This section finds the pressure that gives AlGaBN3 (P3m1) a lattice parameter a of 2.9285 Å. The tolerance is 0.0020 Å. PBEsol calculations in the unnamed code are used. The choice of setting is limited to 0, 2.5, 5, 7.5 and 10 GPa.

A first calculation at 5 GPa yields 2.9400 Å. The value so far is too high. Since pressure usually shortens the lattice parameters, the next setting is 10 GPa. It gives 2.9182 Å.

Drawing a straight line through the last two results gives about 7.6 GPa. At 7.5 GPa, the nearest setting, the result is 2.9289 Å. The result meets the target of 2.9285 Å within the tolerance. The search ends after three runs.

Table of all runs, in the order carried out:

```
pressure (GPa)	a (Å)
5	2.9400
10	2.9182
7.5	2.9289
```